At which strain along [111] under uniaxial stress does the uniaxial stress of Al3Rh (Cu3Au type) reach 1.5 GPa, within 0.3 GPa? Calculations with revTPSS in VASP 6.6.1 answer this. Calculations are available only at the following settings: -2, -1, +1 and +2 %.

Starting at -1 %, the run gives -1.9 GPa. So far the result is too low. It is known that more stretching needs more tensile stress. The search therefore continues with +1 % and obtains 1.5 GPa. With this value inside the tolerance, no further runs are needed.